This protocol describes a search for the pressure at which the longitudinal speed of sound of Nb (bcc) equals 4.548 km/s within 0.010 km/s. All runs use PET-OMAD-S in UPET. Each run must use one of the settings 0, 2, 4, 6 and 8 GPa. Other settings are not available.

At 0 GPa, the first calculation gives 4.486 km/s. We started at the edge of the range of settings, and the value obtained there falls short of the target. This leaves only one side open. The second step therefore takes 4 GPa, and the calculation returns 4.627 km/s. The last two runs, joined by a straight line, point to roughly 1.8 GPa. At 2 GPa, the nearest setting available, the result is 4.554 km/s. The target is reached within the tolerance after three runs, and the search is complete.